This search goes through 12 crystals of four elements to find one with an effective hole mass of 2.4 mₑ within 0.1 mₑ. Candidates are calculated one by one using rSCAN in GPAW. The table below lists the minimum direct gap of each candidate, taken from earlier calculations.

| candidate | structure | minimum direct gap (eV) |
|---|---|---|
| NaAgIBr | R3m | 2.6 |
| AlBSbP | P3m1 | 1.4 |
| BaZrAl2O6 | I-42m | 3.4 |
| AlGa2InP4 | Pm | 1.7 |
| Al6SbAs2P3 | P3m1 | 0.9 |
| Al2InSbAs2 | I-4m2 | 1.1 |
| AlGa2SbAs2 | I-4m2 | 0.7 |
| ScAl2GaN4 | P3m1 | 3.5 |
| Al2GaInN4 | P3m1 | 1.7 |
| YInSi2O7 | C2 | 4.4 |
| Al2InSbP2 | I-4m2 | 1.3 |
| YAl2GaN4 | P3m1 | 3.0 |

Among crystals of four elements, a larger minimum direct gap mostly goes with a larger effective hole mass, according to earlier results. That helps us decide which candidate to try. The first candidate is YAl2GaN4, and its effective hole mass comes out as 0.8 mₑ. That is too low, so we move to a crystal with a larger minimum direct gap: YInSi2O7, at 4.4 eV. It gives 2.5 mₑ. This is the crystal we were looking for, so the search stops here.